Using LDA in CP2K 2026.2, we look for the pressure at which the lattice parameter a of GeSb2Te4 (I-4m2) equals 6.010 Å to within 0.003 Å. Keep in mind that calculations are available only at 0, 0.5, 1 and 2 GPa, so the answer has to be one of these settings.

The calculation at 1 GPa comes out at 5.972 Å.
So far the result is too low. Recall that pressure usually shortens the lattice parameters. Following that, we try 0 GPa next and obtain 6.008 Å.
The target is met within the tolerance, and the search is complete.